For LiBr (rock salt), find the share of Br replaced by I at which the Young's modulus comes to 38.2 GPa within 0.5 GPa. Each run is a calculation with PET-OMAD-S in UPET. At settings other than 0, 25, 75 and 100 %, no runs are possible.

At 0 %, the first run gives 47.1 GPa. Result of the first run: too high, at an extreme setting. That leaves the settings on one side only. Next: 75 %, which gives 37.9 GPa. Here the result meets the target of 38.2 GPa within the tolerance, and the search is finished. For exactly 38.2 GPa, interpolation between the runs suggests about 72.6 %.